This study searches among 14 crystals that contain lead for one with an elastic constant C44 of 24.1 GPa, to within 2.0 GPa, calculating candidates one by one with PET-OMat-S in UPET.

Earlier calculations provide the volume per atom for every candidate. These values are collected in the following table.

| candidate | volume per atom (Å³) |
|---|---|
| Si2GeSn2Pb (P3m1) | 29.738 |
| K2CuPbBr6 (Fm-3m) | 33.519 |
| VPbAsN (P3m1) | 19.027 |
| InCo3PbS2 (R-3m) | 16.461 |
| Ge3Pb2C3 (P3m1) | 17.601 |
| Si6SnPb (R3m) | 24.267 |
| Pb8Te3Se4S (P3m1) | 39.349 |
| MgPbS2 (P4/mmm) | 23.164 |
| MgCdGePbO6 (R3) | 12.082 |
| Li2CuPb (F-43m) | 16.795 |
| MnGa2PbO6 (P-6m2) | 12.634 |
| ZnPbSeS (R3m) | 26.653 |
| Li2TlPb (Heusler) | 21.910 |
| Pb7Se3S4 (R-3m) | 28.305 |

In earlier results for crystals that contain lead, candidates with a larger volume per atom have mostly had a lower elastic constant C44. This is used here to narrow the choice. Starting with MgCdGePbO6, we obtain 53.8 GPa. As the result exceeds the target, we turn to a crystal with a larger volume per atom, namely Si6SnPb (24.267 Å³), which yields 32.4 GPa. Joining the last two results with a straight line points to a volume per atom of about 28.993 Å³. Among those still untried, Pb7Se3S4 (28.305 Å³) is nearest, and its result is 38.6 GPa. Against the rule of thumb, Pb7Se3S4 gave a value further from the target. The volume per atom alone does not decide the outcome, and the search goes on. To bring the value down toward the target, we move to a larger volume per atom with K2CuPbBr6, whose volume per atom is 33.519 Å³. Its result is 4.8 GPa. A straight line through the last two results puts the target at a volume per atom of about 30.542 Å³. Of the crystals left, Si2GeSn2Pb comes nearest (29.738 Å³), and it gives 25.1 GPa. This is the crystal the search was looking for, so no further candidates need to be checked.